# Selection among crystals of space group P3m1 by maximum zone-centre phonon frequency without LO shift

One of 12 crystals of space group P3m1 is to be identified whose maximum zone-centre phonon frequency without LO shift comes to 811 cm⁻¹, within 20 cm⁻¹. The candidates are calculated in turn with PET-MAD-S 1.6 in UPET 0.3.1.

From earlier calculations, the mean nearest-neighbour distance of the candidates is as follows.

| candidate | mean nearest-neighbour distance (Å) |
|---|---|
| LiInTe2 | 2.730 |
| AlGa2As2P | 2.413 |
| HgGeN2 | 1.940 |
| ScAlGaN3 | 2.102 |
| ZnCd2SeS2 | 2.484 |
| RuWC2 | 1.986 |
| Cu2AgSb | 2.590 |
| Ti2AlPt | 2.693 |
| ZrHfNbN3 | 2.238 |
| In8Sb3As2P3 | 2.640 |
| B3SbAsN | 1.867 |
| Al4In2PN5 | 1.951 |

In earlier results for crystals of space group P3m1, the mean nearest-neighbour distance and the maximum zone-centre phonon frequency without LO shift mostly move in opposite directions, a larger mean nearest-neighbour distance corresponding to a lower maximum zone-centre phonon frequency without LO shift. This trend directs the search.

For ScAlGaN3, the first candidate, the calculation gives 741 cm⁻¹. The result falls short of the target. The next candidate is therefore RuWC2, whose mean nearest-neighbour distance is smaller at 1.986 Å. Its result is 693 cm⁻¹. The result for RuWC2 moved away from the target, contrary to the rule of thumb, so the mean nearest-neighbour distance alone does not determine the outcome. The search continues. Being below the target, the result points to a crystal with a smaller mean nearest-neighbour distance. For B3SbAsN, with 1.867 Å, the calculation gives 1177 cm⁻¹. By a linear estimate, the target corresponds to a mean nearest-neighbour distance of about 1.957 Å. The candidate nearest to this, Al4In2PN5 at 1.951 Å, yields 814 cm⁻¹. The crystal thus meets the target of 811 cm⁻¹, and no further candidate is examined.